The search covers 10 crystals of space group P-4m2 and looks for a density of states near the Fermi level of 0.499 states/eV per atom ± 0.020 states/eV per atom. Each candidate gets its own PBEsol calculation in the unnamed code. Each candidate already has a calculated volume per atom. The values are these:

```
candidate	volume per atom (Å³)
In2Ag2SnSb	24.45
In2Au2SnSb	24.38
TiTaO4	10.05
Co3Ni3Cu2	10.63
Ti3C2F	11.23
La2GaNiSb4	24.32
TaAl2W5	15.46
In2Cu2SnSb	21.39
Al2WMo5	14.94
Ti2CuAuSi4	14.17
```

For crystals of space group P-4m2, earlier results link a larger volume per atom to a lower density of states near the Fermi level in most cases. The search uses this to pick candidates. We start with In2Cu2SnSb. Its density of states near the Fermi level comes out as 0.337 states/eV per atom. The result stays under the target. The next candidate, Al2WMo5, has a smaller volume per atom (14.94 Å³) and gives 0.439 states/eV per atom. The linear estimate from the last two results is a volume per atom of about 11.15 Å³. The nearest remaining candidate is Ti3C2F, at 11.23 Å³, which gives 0.889 states/eV per atom. A linear estimate points to a volume per atom of roughly 14.45 Å³. The closest remaining candidate is Ti2CuAuSi4, with 14.17 Å³. It yields 0.472 states/eV per atom. The search ends without a match. The results so far and the search rule place the wanted crystal at a volume per atom between 11.23 Å³ and 14.17 Å³, but no untried candidate falls in that range. The closest result is that of Ti2CuAuSi4, at 0.472 states/eV per atom.